**Biaxial strain in the (100) plane and the density of Ba2LaNbO6 (C2/m)**

This search looked for the biaxial strain in the (100) plane that brought the density of Ba2LaNbO6 (C2/m) to 6.58 g/cm³, within 0.01 g/cm³, using PET-OMAD-S+D3(BJ) calculations in UPET. Runs were possible only at -3, -2, -1 and 0 %.

The first calculation was done at −1 % and gave 6.44 g/cm³.

The value so far was too low. Since stretching a crystal usually lowers its density, the next run used −2 %, which gave 6.51 g/cm³.

A straight line through the last two runs reached the target at about −3.0 %. The nearest available setting was −3 %, which gave 6.58 g/cm³.

The run at −3 % gave 6.58 g/cm³, close enough to 6.58 g/cm³, so no further runs were made. The search took three runs.